The task: among 11 single layers, find one with an electron affinity of 3.8 eV, within 0.1 eV. Each candidate is calculated in turn with HSEsol in VASP 6.6.1. The structures were relaxed beforehand with PBEsol, a different method.

From earlier calculations, we already have the band gap for each candidate:

| candidate | band gap (eV) |
|---|---|
| PtTe2 | 1.1 |
| GeS2 | 2.6 |
| KBiCl4 | 3.6 |
| ZrHfSe2S2 | 1.1 |
| CdBi2S4 | 1.7 |
| GeC | 2.8 |
| CrI3 | 2.1 |
| In2SeS | 2.6 |
| SnO | 3.3 |
| ZrHfSnS6 | 1.8 |
| Pt3SnS8 | 2.3 |

A rule from earlier results applies to single layers. Those with a larger band gap mostly have a smaller electron affinity. So the band gap guides the choice. For CdBi2S4, the first candidate, the calculation gives 5.0 eV. Too high. We move to a larger band gap and pick GeC (2.8 eV). The result is 2.5 eV. Draw a straight line through the last two results. It reaches the target near a band gap of 2.2 eV. The closest remaining candidate is Pt3SnS8 (2.3 eV), which gives 4.6 eV. The value is above the target. Next is GeS2, with a larger band gap of 2.6 eV. It gives 3.8 eV. Close enough. This is the crystal with a result near 3.8 eV, and no more candidates are needed.